Calculations with r2SCAN in the unnamed plane-wave code are performed on one candidate at a time to find which of 13 crystals of space group C2/m that contain sulfur has a volume per atom of 28.4 Å³, within 0.5 Å³. The table below lists the known mean atomic mass of each candidate.

| candidate | mean atomic mass (u) |
|---|---|
| Sn5PbS6 | 82.76 |
| Pb3Se2S | 135.27 |
| Zn2Cd2SiGeS8 | 50.91 |
| TiW2SnS8 | 65.89 |
| Ta2S5 | 74.60 |
| Cd4PbS5 | 81.71 |
| CoMo2S4 | 54.15 |
| Zn6Se5S | 68.27 |
| Pb7Se2S5 | 126.33 |
| Ti2NiS4 | 40.38 |
| CdSbS2Br | 75.64 |
| NaLi2Bi3S6 | 71.35 |
| W2S5O | 68.00 |

In earlier results for crystals of space group C2/m that contain sulfur, crystals with a higher mean atomic mass were mostly found to have a larger volume per atom, and this was taken into account in choosing the next candidate.

For W2S5O, the first crystal calculated, the volume per atom comes out as 27.0 Å³. The value is too low, and CdSbS2Br, having a higher mean atomic mass of 75.64 u, is therefore examined. It gives 25.3 Å³. The result for CdSbS2Br moved away from the target, contrary to the rule of thumb, so the mean atomic mass alone does not decide the outcome. The search is nevertheless continued. To raise the result, a crystal with a higher mean atomic mass is selected: Sn5PbS6 (82.76 u). Its calculation yields 24.8 Å³. For Sn5PbS6, the result departs from the target rather than approaching it, which shows that the mean atomic mass does not fully determine the outcome. The search proceeds. To raise the result, a crystal with a higher mean atomic mass is selected: Pb7Se2S5 (126.33 u). Its calculation yields 27.4 Å³. The result lies below the target. Accordingly, Pb3Se2S, whose mean atomic mass of 135.27 u is higher, is calculated next and gives 28.5 Å³. The candidate meeting the target is Pb3Se2S, with 28.5 Å³.